### Finding the biaxial strain in the (110) plane at which ZrHfNbN3 (I4mm) reaches a set mean nearest-neighbour distance

Target: a mean nearest-neighbour distance of 2.1627 Å, within 0.0020 Å, for ZrHfNbN3 (I4mm). Setting varied: biaxial strain in the (110) plane. Method: PBEsol in VASP. Only the settings -2, -1, 0, +1 and +2 % can be computed.

Starting at -1 %, the value is 2.1820 Å.

So far the result is too high. Because stretching a crystal usually moves its atoms apart, the search moves to -2 %. The result there is 2.1636 Å. This is within the tolerance, so the search ends.